## Finding the strain along the line at right angles to a shortest lattice vector under uniaxial stress that gives MoS2 (single layer) the wanted minimum direct gap

The goal is a minimum direct gap of 1.65 eV for MoS2 (single layer), within 0.01 eV. We vary the strain along the line at right angles to a shortest lattice vector under uniaxial stress and calculate each setting with PBE in VASP. The workflow accepts only -1.6, -0.8, 0, +0.8 and +1.6 % as settings, so the answer has to come from this list.

We begin with 0 %, which gives 1.68 eV.

The value is too high. With only one run we cannot tell the direction, so a second run at +0.8 % follows and gives 1.65 eV.

This meets the target of 1.65 eV within the tolerance, which ends the search after two runs.